**Which biaxial strain in its plane gives Sn2TeSe (single layer) the wanted ionisation energy**

The question here is which biaxial strain in its plane brings the ionisation energy of Sn2TeSe (single layer) to 4.45 eV, within 0.03 eV. I ran r2SCAN-L in VASP 6.6.1 to find it. The available runs cover -2.4, -1.2, 0, +1.2 and +2.4 % and nothing in between.

I start at -1.2 % and get 3.98 eV. That is too low, and one run does not tell me which way to go, so I try -2.4 % next. It gives 3.80 eV. The linear estimate from the last two points is +1.9 %. I take +2.4 % as the nearest available setting. It gives 4.46 eV. This lies close enough to the target of 4.45 eV, and I stopped after three runs.